We searched among 10 crystals of space group P2/m for one with a mean nearest-neighbour distance of 1.8437 Å, within 0.0300 Å, calculating the mean nearest-neighbour distance with WC in SIESTA for one candidate at a time.

Each candidate's mean atomic mass was known beforehand and is given in the table below.

```
candidate,mean atomic mass (u)
FeNi,57.27
Cu7AgO4,51.39
Zr2HfN3,67.16
ZrNb2MoN4,53.63
In4Sb3I3,120.53
Li7AgO4,18.37
RbKBi2F8,57.88
BaLaSi4,64.76
TiNb2MoN4,48.21
HfNb2MoN4,64.53
```

Earlier results for crystals of space group P2/m link a higher mean atomic mass to a larger mean nearest-neighbour distance in most cases, and this tendency served as a guide in choosing among them. For the first candidate, ZrNb2MoN4, we obtain a mean nearest-neighbour distance of 2.2077 Å. The value exceeds the target, and we therefore selected Li7AgO4, whose mean atomic mass of 18.37 u is lower. Its calculation gives 1.8322 Å. This candidate is accordingly the crystal in question, which brought the search to an end.